# Matching a wanted defect formation energy within a set of iron vacancies

Which of 14 iron vacancies has a defect formation energy of 2.84 eV, within 0.07 eV? We calculate the defect formation energy for one candidate at a time, with PBEsol in VASP 6.6.1.

For each candidate, earlier calculations provide the outward shift of the neighbours. The following table collects them.

\begin{tabular}{lrrr}
\hline
candidate & crystal structure & defect & mean outward shift of neighbours (Å) \\
\hline
FePd & R-3m & Fe vacancy, cell of 31 atoms & -0.002 \\
AlFe3H & Pm-3m & Fe vacancy, cell of 39 atoms & -0.360 \\
Fe3Sn & Fm-3m & Fe vacancy (next to 4 Fe and 4 Sn), cell of 31 atoms & -0.082 \\
Li2Fe2CS & P4mm & Fe vacancy, cell of 23 atoms & 0.042 \\
Fe2CoNi & P4/mmm & Fe vacancy, cell of 31 atoms & -0.064 \\
FeCo6Pt & P4/mmm & Fe vacancy, cell of 31 atoms & -0.035 \\
MnFe3 & P4/mmm & Fe vacancy (next to 8 Fe), cell of 31 atoms & -0.059 \\
Fe3CoB4 & Amm2 & Fe vacancy (site 1 of 2), cell of 23 atoms & -0.030 \\
TiFe2PbO6 & R3 & Fe vacancy (site 1 of 2), cell of 39 atoms & 0.259 \\
ZrFe2 & cubic Laves & Fe vacancy, cell of 23 atoms & -0.009 \\
NbFeB & P-62m & Fe vacancy, cell of 26 atoms & -0.006 \\
FeNi6Sb & P4/mmm & Fe vacancy, cell of 31 atoms & -0.022 \\
InFe3O6 & R3 & Fe vacancy (site 2 of 3), cell of 39 atoms & 0.195 \\
LiFeAs & P4/nmm & Fe vacancy, cell of 23 atoms & -0.092 \\
\hline
\end{tabular}

Earlier results for iron vacancies show a pattern. Those with a larger outward shift of the neighbours mostly have a higher defect formation energy. We use this to choose the next candidate. The search begins with the Fe vacancy in Fe2CoNi, which gives 1.15 eV. The value is below the target. Next comes the Fe vacancy in InFe3O6, whose outward shift of the neighbours is larger at 0.195 Å. The result is 2.69 eV. A linear estimate through the two most recent results gives an outward shift of the neighbours of about 0.220 Å. Of the candidates still available, the Fe vacancy in TiFe2PbO6 lies nearest at 0.259 Å, and its result is 2.81 eV. This is the crystal we want. It took three runs to find it.